### Finding a crystal with a set mean nearest-neighbour distance among crystals of space group Pnma

Among 11 crystals of space group Pnma, we look for one with a mean nearest-neighbour distance of 2.41 Å within 0.04 Å. LDA calculations in VASP handle one candidate after the other.

The table below lists the mean atomic mass of each candidate, which is already known.

| candidate | mean atomic mass (u) |
|---|---|
| HfSnS3 | 78.7 |
| CsPbI3 | 144.2 |
| CaCo2O4 | 31.7 |
| NaNbO3 | 32.8 |
| CsPbCl3 | 89.3 |
| BiSeCl | 107.8 |
| MnCoP | 48.3 |
| CuAsS | 56.8 |
| CaZrO3 | 35.9 |
| CsPbBr3 | 116.0 |
| CaMnO3 | 28.6 |

In earlier results, crystals of space group Pnma whose mean atomic mass is higher mostly show a mean nearest-neighbour distance that is larger. The choice of candidates relies on this.

We start with CsPbI3, whose mean nearest-neighbour distance comes out as 3.25 Å. The result exceeds the target. We pick CuAsS, with a lower mean atomic mass of 56.8 u, and obtain 2.25 Å. A straight line through the last two results puts the target at a mean atomic mass of about 70.8 u. Among the remaining candidates, HfSnS3 comes nearest (78.7 u), and it gives 2.52 Å. The search ends without a match. The results so far and the rule that guides the search indicate that the wanted crystal should have a mean atomic mass between 56.8 u and 78.7 u, but no untried candidate falls in that range. The closest result is that of HfSnS3, at 2.52 Å.